Screening crystals that contain titanium for volume per atom

Which of 13 crystals that contain titanium has a volume per atom of 19.48 Å³, within 0.40 Å³? Candidates are calculated one after another with r2SCAN+D3(BJ) in GPAW.

Each candidate's mean atomic mass, known beforehand, is given in the following table.

```
candidate     structure  mean atomic mass (u)
TiSn2Se3S3         P3m1                  68.7
TiWTe2S2           P3m1                  91.8
TiP2O6F2          P-3m1                  22.2
MgTiO3             P4mm                  24.0
TiWTe2Se2         P-6m2                 107.5
HfTiSe2S2          P3m1                  74.7
TiReTe2S2          P3m1                  92.2
HfTiSn2Se3S5         Pm                  71.7
HfTiSe4            P2/m                  90.4
TiPtTe2S2          P2/m                  93.7
TiSe2          P6_3/mmc                  68.6
TiSn2Se5S          P3m1                  79.1
TiS2             P6_3mc                  37.3
```

The choice is guided by earlier results for crystals that contain titanium: those with a higher mean atomic mass mostly have a larger volume per atom.

The search opens with TiReTe2S2, whose volume per atom comes out as 22.14 Å³. With the result too high, HfTiSe2S2 is chosen for its lower mean atomic mass of 74.7 u. It returns 22.11 Å³. Too high a value calls for a lower mean atomic mass. The candidate TiSn2Se3S3, with 68.7 u, is calculated next and gives 23.12 Å³. Against expectation, the result for TiSn2Se3S3 moves away from the target, so mean atomic mass is not the only influence. Since the result exceeds the target, TiS2 follows, its mean atomic mass being lower at 37.3 u. The result is 19.33 Å³. That value meets the target of 19.48 Å³, so this crystal is the one looked for.